## Finding the thickness of a film with (100) faces that gives SiO2 (rutile) a target mean nearest-neighbour distance

For SiO2 (rutile), the mean nearest-neighbour distance should come to 1.729 Å, within 0.002 Å. Calculations with PBEsol in Quantum ESPRESSO determine the thickness of a film with (100) faces needed. Calculations are available only at the following settings: 4.2, 6.3, 8.4 and 10.5 Å.

A first calculation at 10.5 Å yields 1.741 Å. Starting at an extreme setting gave a value above the target. The remaining candidates therefore all lie on one side, and 8.4 Å is tried next. The result is 1.735 Å. The last step went the right way but not far enough, so 6.3 Å comes next. It gives 1.728 Å. Here the result meets the tolerance, and the search ends.